## Tuning the mean nearest-neighbour distance of ZrAsBr (single layer) by changing the biaxial strain in its plane

In this example, the question is at which biaxial strain in its plane the mean nearest-neighbour distance of ZrAsBr (single layer) reaches 2.7361 Å, within 0.0020 Å. To answer it, we run calculations with PBE in GPAW 26.7.0. In this tutorial, the only settings we can run are 0, +1, +2 and +4 %.

At 0 %, the first run comes out at 2.7048 Å.

So far the value is too low. Since stretching a crystal usually moves its atoms apart, the next setting should lie on the side this points to, so we try +2 %. It gives 2.7196 Å.

Using a straight line through the two latest results, the estimate is about +4.2 %. The closest setting we can use is +4 %, and it yields 2.7350 Å.

That is within the tolerance of the target, so the search is finished.